We calculate the ionisation energy of 16 films with (11-20) faces one after the other with PBE+D3 in SIESTA, until a value lies within 0.07 eV of 6.15 eV. Lattice parameters and atomic positions were fixed at the values from a PBEsol relaxation.

Earlier calculations already provide the band gap for each candidate. These values are:

```
candidate           crystal structure   film  band gap (eV)
AlBN2(11-20)                      R3m  8.5 Å           2.36
MgCdTeS(11-20)                   P3m1  4.3 Å           2.94
GaIn2As3(11-20)                  P3m1  8.4 Å           1.11
In5BiSb4(11-20)                   R3m  7.0 Å           0.16
NaLaO2(11-20)                    R-3m  5.5 Å           2.05
ZnGeN2(11-20)                     R3m  6.4 Å           0.85
Cd5Te4S(11-20)                    R3m  6.8 Å           1.73
Zn2TeSe(11-20)                    R3m  6.2 Å           1.96
AlGa4Sb5(11-20)                   R3m  8.7 Å           0.67
Zn5Se2S3(11-20)                   R3m  3.9 Å           3.37
Hg2TeSe(11-20)                    R3m  9.0 Å           0.94
Al3Ga2SbAs4(11-20)                R3m  6.1 Å           0.16
MgGeN2(11-20)                    P3m1  6.4 Å           1.07
GaAlAs2(11-20)                   P3m1  8.0 Å           1.51
Mg5SeS4(11-20)                    R3m  8.1 Å           3.21
AlGa2AsP2(11-20)                 P3m1  5.9 Å           0.34
```

For films with (11-20) faces, earlier results indicate that the ionisation energy is mostly higher where the band gap is larger. The choice of candidates follows this trend.

1. The first candidate is GaIn2As3(11-20), with an ionisation energy of 4.88 eV.
2. To bring the value up, Mg5SeS4(11-20) is chosen for its larger band gap of 3.21 eV. It yields 6.20 eV.

This crystal meets the target of 6.15 eV, and the search stops here.